Control of the density of NbCrN (P4/nmm) by the biaxial strain in the (001) plane

The density of NbCrN (P4/nmm) should reach 7.95 g/cm³, within 0.01 g/cm³. The biaxial strain in the (001) plane needed for this is found from PBE calculations in the unnamed code. Calculations are available only at the following settings: -1.5, -1, -0.5 and 0 %.

Starting at 0 %, the value comes out as 7.83 g/cm³. It is known that stretching a crystal usually lowers its density. As the value is too low, the search moves to -1 % and obtains 7.95 g/cm³. This is within the tolerance, which ends the search after two runs.